At which pressure does the density of TiPdSi2 (P2_1/m) come to 6.190 g/cm³, within 0.020 g/cm³? We answer this with calculations using PBEsol in GPAW 26.7.0. The setup permits runs at 0, 3, 6 and 9 GPa. No intermediate or further settings enter the calculation.

The first run, at 0 GPa, gives 5.929 g/cm³. So far the value is too low. We know that pressure raises the density. The next run therefore uses 6 GPa and returns 6.153 g/cm³. Not far enough yet. The next run goes on to 9 GPa and returns 6.258 g/cm³. The target of 6.190 g/cm³ lies between the results for the neighbouring settings 6 GPa and 9 GPa, but neither result falls within the tolerance. The closest is 6 GPa with 6.153 g/cm³. A straight line between the two results reaches the target at about 7.1 GPa.